The change in volume per atom of silver-doped crystals and the search for a target value

Among 9 silver-doped crystals, one with a change in volume per atom of 1.413 % (tolerance 0.050 %) is sought. Each candidate is calculated in turn with r2SCAN in the unnamed code.

Known distances to the site's neighbours of the candidates, from earlier calculations:

```
candidate,crystal structure,defect,mean distance to neighbours (Å)
Si3N4,P31c,"Ag-doped, cell of 56 atoms",2.05
MgZn5O6,Cm,"Ag-doped, cell of 36 atoms",2.21
PtSi,Pnma,"Ag-doped, cell of 32 atoms",2.71
Ba3Zn2Au2P4,P-3m1,"Ag-doped, cell of 44 atoms",2.65
CaPd5,P6/mmm,"Ag-doped, cell of 36 atoms",2.71
Al2O3,R-3c,"Ag-doped, cell of 70 atoms",2.10
GaCd2CuS4,I-42m,"Ag-doped, cell of 40 atoms",2.55
VPt3,Cu3Au type,"Ag-doped, cell of 32 atoms",2.78
SrCu2O3,Cmmm,"Ag-doped, cell of 36 atoms",2.11
```

For silver-doped crystals, earlier results link a larger distance to the site's neighbours mostly to a smaller change in volume per atom. The next candidate is picked accordingly.

First: Ag-doped VPt3, giving 0.423 %. Too low, hence Ag-doped MgZn5O6, with distance to the site's neighbours 2.21 Å, which is smaller. It gives 1.611 %. Too high, hence Ag-doped GaCd2CuS4, with distance to the site's neighbours 2.55 Å, which is larger. It gives 1.444 %. This crystal is therefore the answer, found after three runs.